## Finding the thickness of a film with (110) faces that gives CdSe (zinc blende) a chosen band gap

We want to find the thickness of a film with (110) faces at which CdSe (zinc blende) has a band gap of 2.53 eV, give or take 0.05 eV. To get there we run GLLB-SC calculations in GPAW 26.7.0. One thing to keep in mind is that the structures were relaxed with r2SCAN before these calculations were done. The settings we can run are 4.3, 6.5, 8.7 and 10.9 Å, and those are the only ones available to us.

The first run is at 6.5 Å, and it gives 2.74 eV. That is too high, and from one run we can't tell which way to go. So we try 4.3 Å as well, which gives 3.37 eV. Since the last step went the wrong way, we try 8.7 Å on the opposite side and get 2.55 eV. Close enough, so no further runs are needed.